Calculations with RPBE in the unnamed plane-wave code were used to find the volume per atom that brought the pressure of Mg (Pm-3m) to −1.3 GPa, within 0.2 GPa. Settings available for the runs: 26.214, 27.355, 28.494, 28.496 and 30.774 Å³. Nothing in between could be run.

Started at 28.494 Å³. Result: 0.1 GPa.

Result too high. Because a smaller volume means a higher pressure, the search moved to 30.774 Å³, which returned −1.4 GPa. This result was close enough to the target of −1.3 GPa, within the tolerance, and the search was finished.